### A crystal of the required substitution energy among phosphorus-doped crystals that contain selenium

The target was a substitution energy of 1.924 eV, with a tolerance of 0.050 eV, and the candidates were 10 phosphorus-doped crystals that contain selenium. Each run used PBEsol in VASP and covered a single candidate.

Before the search, we gathered the change in volume per atom of each candidate from earlier calculations:

```
candidate,crystal structure,defect,change in volume (%)
Pb3SeS2,I4/mmm,"P-doped, cell of 30 atoms",-0.70
K2Se,I4/mmm,"P-doped, +1.5% biaxial strain in the (001) plane, cell of 24 atoms",-0.15
Cu2ZnSnSe4,I-4,"P-doped, cell of 32 atoms",-1.63
Zn3SeS2,C222_1,"P-doped, cell of 24 atoms",0.06
Al3CuAs2Se2,P-4m2,"P-doped, cell of 32 atoms",-0.75
Zn2TeSe,P3m1,"P-doped, cell of 36 atoms",-2.33
Cd3TeSe2,P2_1,"P-doped, cell of 24 atoms",-1.33
Pb2SeS,R-3m,"P-doped, cell of 28 atoms",-1.81
Zn6Be2TeSeS6,Pm,"P-doped, cell of 32 atoms",-0.42
In2CdSe4,P-42m,"P-doped, cell of 28 atoms",-0.22
```

The choice was guided by earlier results for phosphorus-doped crystals that contain selenium: among them, a larger change in volume per atom mostly came with a higher substitution energy. A first run was made for P-doped Pb3SeS2, giving 1.773 eV. The last value fell short of the target, so P-doped Zn6Be2TeSeS6, with its larger change in volume per atom of -0.42 %, was calculated next, giving 1.785 eV. Since the value was below the target, the search moved to a larger change in volume per atom with P-doped In2CdSe4, at -0.22 %, which gave 1.953 eV. The value was close enough to 1.924 eV, and the search stopped with this crystal.